We look for the strain along [001] under uniaxial stress at which Si4Ge5Sn (I-4) has a volume per atom of 22.672 Å³. A difference of 0.010 Å³ is allowed. The runs use PBEsol in GPAW. Only a fixed set of settings can be used. These are -1, -0.5, 0, +0.5 and +1 %.

Our first calculation is at 0 %. It yields 22.623 Å³.
So far the result is too low. Because stretching a crystal usually gives it more volume, the next setting is +0.5 %. It gives 22.672 Å³.
The result lies within the tolerance of the target value. We stop.